Calculations with LDA in CP2K 2026.2, made one candidate at a time, are used to find which of 13 crystals that contain nitrogen reaches a density of 4.5 g/cm³, within 0.1 g/cm³.

What we do know beforehand is the mean atomic mass of every candidate, as follows.

```
candidate   structure  mean atomic mass (u)
Al3BN4          P-43m                 18.47
Al2GaInN4       P-4m2                 36.82
Sc6AlN7          R-3m                 28.20
Zr3N4           I-43d                 47.10
Sc3GaN4          Pmmm                 32.58
CdSiN2         Pna2_1                 42.13
Sc4AlN5          R-3m                 27.68
Sc3Al2InN6         C2                 32.31
GaAlN2         Pmc2_1                 31.18
Al3InB2N6          P1                 25.12
InAlN2            R3m                 42.45
TiN               R3m                 30.94
BiSbN2O            Cc                 74.95
```

The choice is guided by what earlier results show for crystals that contain nitrogen: those with a higher mean atomic mass mostly also have a higher density. We start with Al3BN4, which gives 3.4 g/cm³. To bring the value up, the next choice has a higher mean atomic mass: Sc3GaN4, at 32.58 u, giving 5.1 g/cm³. From the last two results, the linear estimate is a mean atomic mass of about 27.60 u. Sc4AlN5 comes nearest among those not yet tried, with 27.68 u, and gives 4.5 g/cm³. That settles it: this is the crystal that meets the target of 4.5 g/cm³.